Goal: the biaxial strain in the (001) plane at which the volume per atom of Pb4SeS3 (Pm-3m) reaches 29.133 Å³, within 0.090 Å³. Calculations use PBE in Quantum ESPRESSO. The available settings are -1.2, 0, +1.2 and +2.4 %. No others can be run.

First setting -1.2 %. The value comes out as 27.288 Å³.

Current value: too low. Since stretching a crystal usually gives it more volume, the search moves toward 0 %. The run at 0 % gives 27.882 Å³.

A straight line through the last two runs reaches the target at about +2.5 %. The nearest available setting is +2.4 %. It gives 29.086 Å³.

The target was 29.133 Å³. This result is within the tolerance. No further runs are needed.